**Finding a crystal with the wanted formation energy among crystals that contain silver**

I looked for a crystal among 11 crystals that contain silver with a formation energy of -0.28 eV/atom, give or take 0.06 eV/atom. Each candidate was calculated in turn with LDA in SIESTA 5.4.2. The mean nearest-neighbour distance of each candidate is already known from earlier calculations, and I list it in the table below.

```json
[
  {"candidate": "AgO", "structure": "P4_2/mmc", "mean nearest-neighbour distance (Å)": 2.10},
  {"candidate": "InAgSe2", "structure": "R3m", "mean nearest-neighbour distance (Å)": 2.57},
  {"candidate": "GaAg2BiO4", "structure": "P-3m1", "mean nearest-neighbour distance (Å)": 2.08},
  {"candidate": "CuAgHgSnSe4", "structure": "Ama2", "mean nearest-neighbour distance (Å)": 2.48},
  {"candidate": "CuAgN", "structure": "P-6m2", "mean nearest-neighbour distance (Å)": 1.96},
  {"candidate": "CoAg", "structure": "WC type", "mean nearest-neighbour distance (Å)": 2.65},
  {"candidate": "ScAgSeS", "structure": "Cc", "mean nearest-neighbour distance (Å)": 2.45},
  {"candidate": "NiAg10PdSn4", "structure": "Fmm2", "mean nearest-neighbour distance (Å)": 2.78},
  {"candidate": "AgMo", "structure": "Cmmm", "mean nearest-neighbour distance (Å)": 2.62},
  {"candidate": "Al4Ni2CuAg", "structure": "P4/mmm", "mean nearest-neighbour distance (Å)": 2.51},
  {"candidate": "Cu2Ag5Sn5", "structure": "P3m1", "mean nearest-neighbour distance (Å)": 2.81}
]
```

Earlier results for crystals that contain silver show that those with a larger mean nearest-neighbour distance mostly have a higher formation energy. I used this to guide the choice.

First candidate: AgMo, with 0.44 eV/atom. To bring the value down I chose AgO, with a smaller mean nearest-neighbour distance (2.10 Å). It gives -0.32 eV/atom. AgO meets the target with -0.32 eV/atom, after two runs.